For AuSn8Sb (C222), the biaxial strain in the (001) plane was sought at which the calculated volume per atom equals 26.77 Å³ within 0.02 Å³. All runs used PET-OMAD-S in UPET 0.3.1. Only the settings 0, +0.75, +1.5 and +2.25 % were accessible in the calculations.

Starting at 0 %, the calculation yields 26.58 Å³.

The value obtained so far is too low. Since stretching a crystal usually gives it more volume, the next run uses +0.75 %, which gives 26.73 Å³.

Moving in the same direction but further, to +1.5 %, yields 26.85 Å³.

No available setting meets the target. Between the neighbouring settings +0.75 % and +1.5 % the results bracket 26.77 Å³, but both lie outside the tolerance. Linear interpolation gives about +1.00 % for the target, and the closest result is that of +0.75 %, at 26.73 Å³.